**Searching crystals that contain lead for a given bulk modulus**

Which of these 12 crystals that contain lead has a bulk modulus of 53.3 GPa? We accept anything within 5.0 GPa and check candidates one by one with PET-MAD-S 1.6 calculations in UPET 0.3.1.

We start from what earlier calculations tell us about the volume per atom of each candidate:

<table>
<tr><th>candidate</th><th>structure</th><th>volume per atom (Å³)</th></tr>
<tr><td>Si3PbC4</td><td>Amm2</td><td>12.2</td></tr>
<tr><td>Si6Ge4SnPbC4</td><td>Pm</td><td>16.8</td></tr>
<tr><td>Si3Ge4Pb</td><td>Cm</td><td>23.7</td></tr>
<tr><td>Ge11Pb</td><td>P3m1</td><td>24.5</td></tr>
<tr><td>MgPb2S3</td><td>P-3m1</td><td>23.6</td></tr>
<tr><td>KPb2PCl2</td><td>P-6m2</td><td>29.0</td></tr>
<tr><td>VGaPb2O6</td><td>P4/mmm</td><td>11.7</td></tr>
<tr><td>Cd4PbS5</td><td>I4/mmm</td><td>21.5</td></tr>
<tr><td>Si3Pb2</td><td>Cm</td><td>27.8</td></tr>
<tr><td>Cu2HgPbS4</td><td>I-42m</td><td>22.2</td></tr>
<tr><td>LiPb</td><td>CsCl type</td><td>22.3</td></tr>
<tr><td>Ga2SnPbAs2P2</td><td>Cm</td><td>21.9</td></tr>
</table>

To choose the next candidate, we lean on earlier results for crystals that contain lead, which show that those with a larger volume per atom mostly have a lower bulk modulus.

We start with KPb2PCl2, and its bulk modulus comes out as 32.6 GPa. With the value below the target, Si3Pb2 is tried next for its smaller volume per atom of 27.8 Å³. The result is 55.6 GPa. So this crystal is the one we wanted, and we are done.